For LaTaPb2O6 (R-3), the aim is to find the shear strain between [11-20] and [0001] at which the mean nearest-neighbour distance becomes 2.160 Å, within 0.001 Å. This was done with SevenNet-l3i5+D3(BJ), using SevenNet. Keep in mind that we can run it at 0, +1.2, +2.4 and +3.6 %, and at no other setting.

I started at 0 %, which gave 2.163 Å.

Next comes +1.2 %, with a result of 2.160 Å. The reason for this choice is that the first run, at an end of the available settings, gave a value that was too high, which leaves only one side open. This result is close enough to 2.160 Å, so no further runs are needed. The search took two runs in total.